Screening crystals of the Cu3Au type that contain magnesium by density of states near the Fermi level

Goal: a density of states near the Fermi level of 2.9 states/eV per atom, to within 0.1 states/eV per atom. The candidates are 9 crystals of the Cu3Au type that contain magnesium. PBEsol calculations in the unnamed plane-wave code are run for one at a time. We start from earlier calculations. They give the following mean nearest-neighbour distance for the candidates.

```
candidate  mean nearest-neighbour distance (Å)
Mg3Al                                   3.0800
LuMg3                                   3.2281
Mg3Mn                                   3.0044
MgIn3                                   3.2308
MgAg3                                   2.8839
Mg3Sc                                   3.1679
Mg3Cd                                   3.1127
TmMg3                                   3.3015
MgGa3                                   2.9257
```

For crystals of the Cu3Au type that contain magnesium, earlier results help. When the mean nearest-neighbour distance is larger, the density of states near the Fermi level is mostly higher as well. The choice follows this trend.

The first candidate is MgIn3. Its density of states near the Fermi level comes out at 0.4 states/eV per atom. This falls short. A larger mean nearest-neighbour distance should help, so TmMg3 is tried. Its mean nearest-neighbour distance is 3.3015 Å, its result 2.9 states/eV per atom. With 2.9 states/eV per atom, TmMg3 meets the target. In total, two runs were made.